Among 14 crystals that contain magnesium, we look for one with a minimum direct gap of 0.815 eV, within 0.100 eV. The minimum direct gap is calculated with PBEsol in VASP 6.6.1 for one candidate after another.

Earlier calculations have already provided the volume per atom for all candidates. They are collected in the following table.

```
candidate           volume per atom (Å³)
Mg8Se3S5 (P3m1)                   23.829
MgZnCd2S4 (Cm)                    22.785
Li6MgI8 (Fm-3m)                   27.445
MgZnTe2 (Pmn2_1)                  30.603
MgZn4CdSe6 (C2)                   23.939
MgPbS2 (P-4m2)                    28.136
MgZnO2 (P4mm)                      9.559
MgCdSn2O6 (R3)                    12.135
MgCd5Te6 (P3m1)                   34.107
Mg2SnO4 (P-3m1)                   12.025
Mg4SiSnO8 (P3m1)                  11.280
MgH4Cl2O2 (C2/m)                  12.395
MgZnPI (P3m1)                     27.793
Mg2AlCuSe4 (I-42m)                23.651
```

A useful guide comes from earlier results for crystals that contain magnesium. Those with a larger volume per atom mostly have a smaller minimum direct gap, so we pick candidates with this in mind.

Starting with Mg2AlCuSe4, we obtain 1.380 eV.

The value lies above the target. Moving to a larger volume per atom, we calculate Li6MgI8, whose volume per atom is 27.445 Å³, and get 3.410 eV.

For Li6MgI8, the result went the wrong way despite the rule of thumb. Clearly the volume per atom does not decide everything, and the search goes on. Since we are above the target, we choose a crystal with a larger volume per atom. MgZnTe2, at 30.603 Å³, gives 1.657 eV.

Joining the last two results by a straight line, we expect the target at a volume per atom near 32.120 Å³. The closest remaining candidate is MgCd5Te6 (34.107 Å³), which gives 0.854 eV.

This is the crystal we were looking for, and the search ends here after four runs.